## Biaxial strain in the (001) plane needed for the target density of ZnTl2GeSe4 (I-42m)

At which biaxial strain in the (001) plane does the density of ZnTl2GeSe4 (I-42m) come to 7.323 g/cm³, within 0.020 g/cm³? We answer this with PBEsol calculations in VASP. The available settings are limited to -2, -1, 0, +1 and +2 %.

The first result, at 0 %, is 7.110 g/cm³. So far the result is too low, and stretching a crystal usually lowers its density. The search therefore moves to −1 %, giving 7.222 g/cm³. A straight line through the last two runs reaches the target at about −1.9 %. The nearest available setting, −2 %, gives 7.334 g/cm³. That lies within tolerance of the target of 7.323 g/cm³. The search ends after three runs.